The task is to pick out, from 10 crystals that contain gallium, a crystal whose formation energy is −0.21 eV/atom within 0.02 eV/atom. Candidates are run one after another with WC in GPAW.

From previous calculations, the mean nearest-neighbour distance of each candidate is as follows.

```json
[
  {"candidate": "YGa2N3 (Immm)", "mean nearest-neighbour distance (Å)": 2.141},
  {"candidate": "NaGa2TlTe4 (I422)", "mean nearest-neighbour distance (Å)": 2.839},
  {"candidate": "GaAu3 (Cu3Au type)", "mean nearest-neighbour distance (Å)": 2.890},
  {"candidate": "Ga4Sb2AsP (I-4)", "mean nearest-neighbour distance (Å)": 2.465},
  {"candidate": "Ga2In2SbP3 (Cmm2)", "mean nearest-neighbour distance (Å)": 2.474},
  {"candidate": "GaAlN2 (R-3m)", "mean nearest-neighbour distance (Å)": 2.062},
  {"candidate": "GaCu7 (Fm-3m)", "mean nearest-neighbour distance (Å)": 2.561},
  {"candidate": "GaN (wurtzite)", "mean nearest-neighbour distance (Å)": 1.971},
  {"candidate": "Ga3As2P (P3m1)", "mean nearest-neighbour distance (Å)": 2.417},
  {"candidate": "AlGaPN (I2_12_12_1)", "mean nearest-neighbour distance (Å)": 2.054}
]
```

Past results for crystals that contain gallium: where the mean nearest-neighbour distance is larger, the formation energy is mostly higher too. Choosing candidates on that basis.

Started with GaN. Its formation energy comes out at −0.51 eV/atom. Since the last result is too low, tried Ga3As2P (a larger mean nearest-neighbour distance, 2.417 Å) and got −0.33 eV/atom. Going to a larger mean nearest-neighbour distance because the value is too low: GaCu7, mean nearest-neighbour distance 2.561 Å, result −0.06 eV/atom. The last two results, joined by a straight line, meet the target at a mean nearest-neighbour distance of about 2.481 Å. Of the remaining crystals, Ga2In2SbP3 (2.474 Å) is closest. It gives −0.19 eV/atom. This is the crystal sought (target −0.21 eV/atom). Search stopped after four runs.